Volume per atom of TiCo (CsCl type) as a function of biaxial strain in the (001) plane

The aim is the biaxial strain in the (001) plane at which TiCo (CsCl type) has a volume per atom of 12.520 Å³, within 0.020 Å³. Runs with PBEsol in GPAW are used to find it. The available settings are limited to -3, -1.5, 0, +1.5 and +3 %.

The search starts at 0 %, which gives 12.732 Å³. So far the value was too high. The next setting, -3 %, lies on the side indicated by the fact that stretching a crystal usually gives it more volume. Its result was 12.512 Å³.

The target of 12.520 Å³ is met within the tolerance, and the search is complete. The runs, interpolated, put exactly 12.520 Å³ at about -2.89 %.